Calculations with PBEsol in VASP are used to determine the share of Rb replaced by Cs at which the entropy at 298 K of RbI (rock salt) comes to 59.06 J/(K·mol of atoms), within a tolerance of 0.20 J/(K·mol of atoms). Runs can be made at 0, 25, 50, 75 and 100 %, but not at values in between or beyond these.

We begin at 25 %, where the calculation yields 60.58 J/(K·mol of atoms). The value so far lies above the target. Since one run cannot show the direction to go, we try 0 % next and obtain 59.12 J/(K·mol of atoms). That is within the tolerance around the target of 59.06 J/(K·mol of atoms), which brings the search to an end.